Search over share of W replaced by Fe for a target density of states near the Fermi level of CoNiW2 (Pmmm)

Wanted is the share of W replaced by Fe at which the density of states near the Fermi level of CoNiW2 (Pmmm) comes to 1.08 states/eV per atom, give or take 0.03 states/eV per atom. The answer comes from calculations with LDA in SIESTA 5.4.2. The available settings are limited to 0, 25, 50, 75 and 100 %.

The first run is at 0 % and gives 0.76 states/eV per atom. At the extreme setting of the first run, the value is too low. This leaves settings on one side only. The search moves to 25 %. It gives 0.91 states/eV per atom. The linear estimate from the last two runs is about 53 %. The next run uses the nearest available setting, 50 %, and gives 0.92 states/eV per atom. The last step went the right way, but not far enough. The next run goes further, to 75 %. It gives 1.09 states/eV per atom. This is within the tolerance of the target. The search ends with four runs in total. The runs, interpolated, place exactly 1.08 states/eV per atom near 73.5 %.